Which of 9 crystals that contain molybdenum has a Fermi velocity of 6.047 ×10⁵ m/s, within 0.100 ×10⁵ m/s? We calculate the Fermi velocity of one candidate at a time with SCAN in GPAW. Before these calculations, PBE relaxes the crystal structures.

The search can draw on the mean atomic mass, known for all candidates and listed below.

```
candidate,mean atomic mass (u)
TiMo (Cmmm),71.91
Ta2Mo (Fmmm),152.62
TaWMo2 (P2/m),139.17
MnMoP2 (P-3m1),53.21
MoN (WC type),54.98
TaNbMo2 (P2/m),116.44
TiMoCN (P3m1),42.46
WMo (Cmmm),139.90
NiMo (P4/mmm),77.32
```

In earlier results for crystals that contain molybdenum, candidates whose mean atomic mass is higher mostly have a Fermi velocity that is higher. This guides which one the search tries.

We begin with WMo, which gives 8.225 ×10⁵ m/s. To bring the value down, we try NiMo, with a mean atomic mass of 77.32 u, which is lower. It returns 4.059 ×10⁵ m/s. On a straight line, the target sits at a mean atomic mass around 107.18 u. We pick TaNbMo2, whose mean atomic mass of 116.44 u comes closest, and obtain 6.097 ×10⁵ m/s. This crystal fits the target, and the search finishes after three runs.